Using VASP with r2SCAN, we calculate the ionisation energy of 11 films with (100) faces one at a time, until one reaches 6.02 eV within 0.10 eV. Known values of the band gap, taken from earlier calculations, are given for all candidates in the table.

\begin{tabular}{lrrr}
\hline
candidate & crystal structure & film & band gap (eV) \\
\hline
BaLi2GeS4(100) & I-42m & 10.0 Å & 2.71 \\
ZrO2(100) & P4\_2/nmc & 10.8 Å & 4.01 \\
Pb2SeS(100) & P4/nmm & 8.5 Å & 1.43 \\
CsCrCl3(100) & C2/m & 6.2 Å & 0.84 \\
Ca4Bi2O(100) & I4/mmm & 4.7 Å & 0.87 \\
Al4InSb4P(100) & I-4 & 14.4 Å & 0.66 \\
SrHBr(100) & P4/nmm & 12.5 Å & 4.33 \\
AlIn2Sb3(100) & I-4m2 & 4.6 Å & 1.33 \\
YSc2InN4(100) & I4/mmm & 7.0 Å & 1.39 \\
Ga5P4N(100) & Imm2 & 3.7 Å & 2.38 \\
CuAsS(100) & Pnma & 5.6 Å & 0.49 \\
\hline
\end{tabular}

Guiding the search is a trend seen earlier in films with (100) faces, whose members with a larger band gap mostly show a higher ionisation energy.

The first candidate is CuAsS(100), with an ionisation energy of 4.62 eV. Since the result falls short, the next pick has a larger band gap: Ga5P4N(100) at 2.38 eV, yielding 6.01 eV. With this result, the crystal that was looked for is found after two runs.